**Setting the shear strain between [001] and [110] to obtain a target minimum direct gap for Si (diamond)**

We want to know the shear strain between [001] and [110] for which the minimum direct gap of Si (diamond) comes to 2.38 eV within 0.03 eV. Calculations with rSCAN, carried out in GPAW 26.7.0, will tell us. For this task, the runs have been set up at 0, +1.5, +3 and +4.5 % and at no other settings.

As a starting point we take 0 %, and the result is 2.73 eV.

Since the first run already sat at an end of the range and came out too high, the search can only move the other way. +3 % gives 2.38 eV. That is close enough to the target of 2.38 eV, and the search stops after two runs.